Question: which of 13 films that contain aluminium has an electron affinity of 3.196 eV, within 0.060 eV? The electron affinity is calculated with HSE03 in VASP, one candidate at a time. The geometries come from a prior relaxation with PBEsol. Each candidate's band gap, as found in earlier calculations, is given in the table.

| candidate | crystal structure | film | band gap (eV) |
|---|---|---|---|
| Al3As2P(11-20) | P3m1 | 4.0 Å | 2.535 |
| LiAlS2(11-20) | P3m1 | 7.5 Å | 3.514 |
| Al4Sb3As(010) | Cm | 8.6 Å | 1.209 |
| ScAlInN3(11-20) | P3m1 | 9.4 Å | 1.081 |
| AlF3(10-10) | R-3c | 7.1 Å | 8.000 |
| Al2GaP2N(11-20) | P3m1 | 5.5 Å | 1.285 |
| AlAs(10-10) | wurtzite | 6.9 Å | 2.068 |
| AlGa3Sb4(010) | Cm | 10.8 Å | 0.893 |
| AlH3(010) | Pnnm | 3.7 Å | 4.123 |
| Y2ScAlO6(11-20) | P-6m2 | 7.0 Å | 4.334 |
| Al4GaP5(11-20) | R3m | 3.9 Å | 2.700 |
| Al2AsP(11-20) | R3m | 3.9 Å | 2.615 |
| AlGaInP3(11-20) | P3m1 | 7.9 Å | 1.822 |

For films that contain aluminium, a larger band gap has mostly gone with a smaller electron affinity in earlier results, and the choice follows this. The first candidate is Al2GaP2N(11-20). Its electron affinity comes out as 4.530 eV. The value exceeds the target, so the choice moves to a larger band gap. Y2ScAlO6(11-20) (4.334 eV) gives 1.612 eV. By a straight line through the last two points, the target lies near a band gap of 2.679 eV. Al4GaP5(11-20), with 2.700 eV, comes closest and gives 3.616 eV. Too high, so next a crystal with a larger band gap: LiAlS2(11-20), at 3.514 eV. It gives 3.217 eV. With 3.217 eV, LiAlS2(11-20) meets the target. The search took four runs.